Finding the biaxial strain in the (0001) plane at which B2PN (R3m) reaches a target density

Using PBEsol in CP2K 2026.2, I look for the biaxial strain in the (0001) plane at which B2PN (R3m) reaches a density of 3.23 g/cm³, within 0.01 g/cm³. Runs are available at -2.4, -1.6, -0.8 and 0 % and at no other settings.

My first run is at 0 %. It gives 3.14 g/cm³.

Result so far: too low. It is known that stretching a crystal usually lowers its density, which points to −0.8 %. That run gives 3.19 g/cm³.

The linear estimate from the last two runs is about −1.44 %. I run the closest setting, −1.6 %, and get 3.23 g/cm³.

It matches the target of 3.23 g/cm³ within the tolerance. Search complete.